Choice of the strain along [100] under uniaxial stress for a wanted density in MgZnO2 (C2/m)

The task is set for MgZnO2 (C2/m). At which strain along [100] under uniaxial stress does its density come to 5.474 g/cm³, within 0.005 g/cm³? Calculations with rigid-ion Morse in LAMMPS are used to answer this. Calculations can be carried out at -3.6, -2.4, -1.2 and 0 %, and at no other settings.

The first run is made at 0 %. It gives 5.439 g/cm³. The present value is too low. The side to search is set by a known relation: stretching a crystal usually lowers its density. Accordingly −2.4 % is used. It yields 5.505 g/cm³. By a linear estimate, about −1.3 % is needed. This is rounded to −1.2 %. There, 5.473 g/cm³ is obtained. This is within the tolerance, and the search ends.

A summary of every run is given in the following table, in the order of calculation.

```json
[
  {"strain (%)": 0, "density (g/cm³)": 5.439},
  {"strain (%)": -2.4, "density (g/cm³)": 5.505},
  {"strain (%)": -1.2, "density (g/cm³)": 5.473}
]
```